Selecting among films with (11-20) faces that contain phosphorus by work function

Goal: a work function of 4.565 eV, within 0.060 eV, among 11 films with (11-20) faces that contain phosphorus. Candidates are calculated singly with PBE in VASP.

From earlier calculations, the candidates have the following mean nearest-neighbour distances:

```
candidate          crystal structure                    film  mean nearest-neighbour distance (Å)
Ta2AsP(11-20)                  P-6m2                  10.1 Å                                2.528
Al4P2S2O(11-20)                    –   8 Å, O at the surface                                2.193
SrIn2P2(11-20)              P6_3/mmc                   6.2 Å                                2.629
Mo3P2C(11-20)                      –  10 Å, C at the surface                                2.285
Hf2PN(11-20)                    R-3m                   6.8 Å                                2.274
Co2PBr(11-20)                  P-6m2                   8.1 Å                                2.228
MoP(11-20)                         –  10 Å, P at the surface                                2.427
Al3B2As3P2(11-20)                R3m                   5.6 Å                                2.153
Cu2PBr(11-20)                    R3m                   3.6 Å                                2.217
ZnSiP2(11-20)                   P3m1                   5.7 Å                                2.237
AlB2SbP2(11-20)                 P3m1                   5.4 Å                                2.031
```

The choice of candidate rests on a trend from earlier results for films with (11-20) faces that contain phosphorus. Those with a larger mean nearest-neighbour distance mostly show a smaller work function.

The calculation for Al3B2As3P2(11-20), the first candidate, gives 4.812 eV. Too high, so we move to a larger mean nearest-neighbour distance. For Co2PBr(11-20), with 2.228 Å, the result is 5.346 eV. The result for Co2PBr(11-20) moved away from the target, against the rule of thumb. So the mean nearest-neighbour distance is not all that counts, and the search goes on. As the result is too high, MoP(11-20) is taken next, its mean nearest-neighbour distance of 2.427 Å being larger. The calculation gives 4.562 eV. This crystal is the one sought, and the search ends.